**Strain along [010] under uniaxial stress and the minimum direct gap of GaAlP2 (Cm)**

Goal: find the strain along [010] under uniaxial stress at which the minimum direct gap of GaAlP2 (Cm) reaches 1.326 eV, within 0.010 eV. Calculations with PBEsol in VASP are used to answer this. We can run at -1.2, 0, +1.2 and +2.4 %, with nothing in between.

First run at 0 %: 1.579 eV. That is too high, and one run does not show which way to move, so a second run goes at −1.2 %. It gives 1.598 eV.

The last step moved away from the target, so the search turns to +1.2 % on the opposite side, with 1.460 eV. The value moved toward the target without reaching it. A run further along, at +2.4 %, returns 1.330 eV. This meets the tolerance. Search finished.